### Which of the films that contain scandium reaches a given surface energy

This section searches 10 films that contain scandium for a surface energy of 1.54 J/m² within 0.07 J/m². Each candidate is calculated in turn with PET-OMat-S in UPET.

Previous calculations already determine the mean nearest-neighbour distance for every candidate, which the table summarises.

```
candidate         crystal structure    film  mean nearest-neighbour distance (Å)
ScInS3(010)                      Cm   3.8 Å                               2.4317
ScTlS2(11-20)              P6_3/mmc   3.7 Å                               2.6300
ScVSi4(110)                    F222   6.2 Å                               2.4743
ScVB2(010)                   P2_1/m   9.2 Å                               2.0121
Sc3CoC4(010)                   Immm  10.7 Å                               1.8251
Sc3InN4(110)                 P4/mmm   9.0 Å                               2.2092
Sc2AlAs3(001)                  Immm   5.7 Å                               2.6463
Sc2Ge2Te4Se(010)                 Cm   5.8 Å                               2.7187
ScAlAg2(110)                Heusler   4.6 Å                               2.7912
ScCo2Si2(100)                I4/mmm   3.7 Å                               2.3099
```

Earlier results establish a rule that holds for films that contain scandium: as the mean nearest-neighbour distance rises, the surface energy mostly falls. This rule steers the search.

For the first candidate, ScTlS2(11-20), the calculation yields 0.31 J/m². We continue with ScVB2(010), whose mean nearest-neighbour distance is smaller at 2.0121 Å, because the last result is too low. This yields 2.49 J/m². A linear estimate from the last two results places the target near a mean nearest-neighbour distance of 2.2814 Å. The nearest remaining candidate is ScCo2Si2(100) (2.3099 Å), which yields 2.05 J/m². We continue with ScVSi4(110), whose mean nearest-neighbour distance is larger at 2.4743 Å, because the last result is too high. This yields 1.69 J/m². None of the untried candidates has a mean nearest-neighbour distance between 2.4743 Å and 2.6300 Å, the range in which the results so far and the search rule place the wanted crystal. The search therefore ends after four runs without finding it. The closest value belongs to ScVSi4(110), at 1.69 J/m².